The task is to find the biaxial strain in the (010) plane that brings the in-plane stress of TiTa2VC4 (Pmmm) to -5.9 GPa, within 1.0 GPa. Calculations with PET-OMat-S in UPET answer it. We restrict the search to -1.6, -0.8, +0.8 and +1.6 %, since the setup allows runs at these settings only.

The first result is 9.7 GPa, at +1.6 %. The current value is too high, and more stretching needs more tensile stress. The next run therefore uses +0.8 % and returns 5.1 GPa. A linear estimate from the last two runs puts the target near -1.11 %. We run the nearest available setting, -0.8 %, and get -5.6 GPa. That meets the tolerance, and the search for -5.9 GPa ends here.